The biaxial strain in its plane that gives WMoTe4 (single layer) a chosen minimum direct gap

At which biaxial strain in its plane does the minimum direct gap of WMoTe4 (single layer) reach 0.943 eV? A deviation of 0.009 eV is allowed. The runs use PBE in VASP 6.6.1. The settings at which a calculation may be performed are restricted to 0, +0.8, +1.6 and +2.4 %.

The first run is at 0 %. It gives 1.067 eV. The first run used a setting at one end of the range. Its result was too high. Only settings on one side remain. The next run uses +1.6 %. It gives 0.938 eV. The value is close enough to the target. No further runs are needed.